We searched among 11 crystals with the half-Heusler structure for one with a minimum optical phonon frequency of 122.8 cm⁻¹, within 5.0 cm⁻¹, calculating the minimum optical phonon frequency with PET-MAD-S 1.6 in UPET 0.3.1 for one candidate at a time. Earlier calculations provide the mean nearest-neighbour distance for each candidate, and these values are collected in the following table.

```
candidate,mean nearest-neighbour distance (Å)
PdPtSi,2.462
ZrNiSn,2.648
LiAlSn,2.780
HfPtGe,2.651
CaAuBi,2.999
YInPd,2.880
CaHgBi,3.104
KInSn,3.199
LiInSn,2.897
LiMgBi,2.803
HfNF,2.224
```

Earlier results for crystals with the half-Heusler structure show that those with a larger mean nearest-neighbour distance mostly have a lower minimum optical phonon frequency, and this trend guided the choice among the candidates. We began with PdPtSi, for which the calculation yields 171.4 cm⁻¹. The value exceeds the target, and we therefore selected HfPtGe, whose mean nearest-neighbour distance of 2.651 Å is larger. Its calculation gives 166.6 cm⁻¹. This is above the target, so we turned to a crystal with a larger mean nearest-neighbour distance, namely YInPd (2.880 Å), which gives 117.4 cm⁻¹. As the value lies below the target, the search continued with LiMgBi, which has a smaller mean nearest-neighbour distance of 2.803 Å and gives 121.1 cm⁻¹. Its value matches the target of 122.8 cm⁻¹ within the tolerance, so this is the crystal that was sought.